# Search over biaxial strain in the (001) plane for a target volume per atom in K3AuO (Pm-3m)

Task: find the biaxial strain in the (001) plane at which the volume per atom of K3AuO (Pm-3m) reaches 28.44 Å³, within 0.03 Å³. Calculations use r2SCAN in GPAW 26.7.0. The search is confined to -1.5, -1, -0.5 and 0 %, since runs are possible at these settings only.

The first run, at -1.5 %, gives 27.73 Å³. Status: the value is too low. It is known that stretching a crystal usually gives it more volume. Setting -1 % lies on the side this indicates, and its result is 27.95 Å³.

By a linear estimate the target lies at about +0.11 %. The nearest setting, 0 %, is run next and gives 28.42 Å³. The search ends at 0 %, where the value is 28.42 Å³. Three runs were needed.